### Crystals of space group P6_3mc screened for a target elastic constant C12

Which of 12 crystals of space group P6_3mc has an elastic constant C12 of 217.6 GPa, to within 7.0 GPa? Candidates are calculated one after another with SevenNet-l3i5 in SevenNet. The following table lists the mean nearest-neighbour distance of the candidates, taken from previous calculations.

```
candidate  mean nearest-neighbour distance (Å)
NbGaC2                                    2.04
VSiC2                                     1.89
CaCdGeP2                                  2.61
TaGaC2                                    2.03
CdO                                       2.23
TiSiC2                                    1.92
SiSnC2                                    1.97
Zn3Te2Se                                  2.58
ZnO                                       2.00
ScCdGe                                    2.77
TiSiO4                                    1.66
LaAuPb                                    3.01
```

Previous results for crystals of space group P6_3mc suggest that the elastic constant C12 is mostly lower when the mean nearest-neighbour distance is larger, and the candidates are chosen accordingly.

The initial calculation, for TaGaC2, returns 234.7 GPa.

With the value too high, CdO is chosen next for its larger mean nearest-neighbour distance of 2.23 Å. The calculation returns 93.1 GPa.

A straight line through the last two results puts the target at a mean nearest-neighbour distance of about 2.05 Å. Among the remaining candidates, NbGaC2 comes nearest, with 2.04 Å, and it gives 220.1 GPa.

This is close enough to the target of 217.6 GPa, and the search concludes with this crystal after three runs.